Which biaxial strain in the (010) plane brings the mean nearest-neighbour distance of Ga2InAs3 (Imm2) to 2.5270 Å? We accept anything within 0.0005 Å. To find out, we run MACE-MPA-0 in MACE. The catch is that runs exist for -0.5, 0, +0.5 and +1 % and for nothing in between.

Start with -0.5 %. The value comes out at 2.5164 Å. The value came out too low. What we know is that stretching a crystal usually moves its atoms apart. So 0 % is the sensible next step. It gives 2.5198 Å. From a straight line through the last two runs, the target sits at roughly +1.06 %. Running at +1 %, the closest option, gives 2.5270 Å. That result falls inside the tolerance. The search ends here, with three runs in total.

Every run described above is in the next table. The rows follow the order of the runs.

| strain (%) | mean nearest-neighbour distance (Å) |
|---|---|
| -0.5 | 2.5164 |
| 0 | 2.5198 |
| 1 | 2.5270 |